Using LDA in SIESTA, the formation energy of 10 crystals of space group R-3m is calculated one at a time until one comes to -2.372 eV/atom, within 0.090 eV/atom. Here is the volume per atom of each candidate, as known from earlier calculations:

```
candidate  volume per atom (Å³)
Zr4HfN5                    11.5
TaNbGe2                    17.3
Nb2W3Mo3                   15.7
Cd2NF                      13.7
In2Te3                     29.1
Zr2Hf3N5                   11.4
SrZrN2                     14.0
ZnBi2Te4                   30.1
FeBi2Se4                   24.6
ScAgO2                     13.1
```

In earlier results for crystals of space group R-3m, the ones with a larger volume per atom were mostly also the ones with a higher formation energy, and that guided the order of the search. The first calculation, for Cd2NF, gave -0.768 eV/atom. That is too high, so the next candidate has a smaller volume per atom: Zr2Hf3N5, with 11.4 Å³. It gave -2.415 eV/atom. That matches the target of -2.372 eV/atom within the tolerance, so this is the crystal I was looking for. It took two runs to find it.